This section finds the biaxial strain in the (001) plane at which AlP (zinc blende) has a volume per atom of 21.505 Å³, within 0.030 Å³. The runs use GFN1-xTB in tblite 0.8.0. The calculations cover only the settings -1, 0, +1 and +2 %.

A first run is made at +1 %. The result is 21.712 Å³. The next run uses -1 % and gives 21.282 Å³. This choice follows from the last result, which was too high, and from the fact that stretching a crystal usually gives it more volume. A linear estimate from the last two runs puts the target near 0.0 %. The closest available setting is 0 %, which gives 21.495 Å³. The search ends here. At 0 %, the value is 21.495 Å³, within the tolerance. It took three runs.